The bulk modulus of CdTe (zinc blende) depends on the share of Te replaced by Se. Using PET-OMAD-S in UPET, we search for the setting that brings it to 42.99 GPa, within 0.50 GPa. The setup permits calculations at 0, 25, 50, 75 and 100 %, and no other values can be chosen.

The run at 100 % serves as a starting point and gives 51.16 GPa. An initial value above the target, obtained at the limit of the range, left settings on only one side to try. Next was 50 %: 44.92 GPa. The last two runs suggest, by a linear estimate, a setting of about 35 %. The closest one available is 25 %, and it yields 43.06 GPa. Since this is within the tolerance, the search is complete.